We looked for the strain along [0001] under uniaxial stress at which RbCa4AsO3 (P-6m2) has a maximum zone-centre phonon frequency without LO shift of 484.4 cm⁻¹, to within 0.5 cm⁻¹, using PBE in VASP. Calculations could be set up at -1.6, -0.8, 0, +0.8 and +1.6 % and at no other settings.

The first run, at 0 %, gave 479.9 cm⁻¹.

The value was below the target. Since the direction was not yet known, we tried +1.6 % next and got 484.3 cm⁻¹. With that, the target was met and the search was closed.